The aim here is to find the biaxial strain in the (001) plane at which Sr2MoO4 (I4/mmm) has a volume per atom of 13.596 Å³, to within 0.050 Å³, using PET-OMAD-S in UPET 0.3.1. The calculations are limited to a fixed set of settings, namely -3, -1.5, 0, +1.5 and +3 %.

The first run, at 0 %, gives 13.749 Å³.

It is well established that stretching a crystal usually gives it more volume. With the current value too high, the sensible next choice is -1.5 %, and it yields 13.487 Å³. Between -1.5 % and 0 %, which sit next to each other among the available settings, the result crosses the target of 13.596 Å³. Neither one falls within the tolerance, though, so the search stops without a match. -1.5 % comes closest with 13.487 Å³, and a straight line between the two would hit the target near -0.9 %.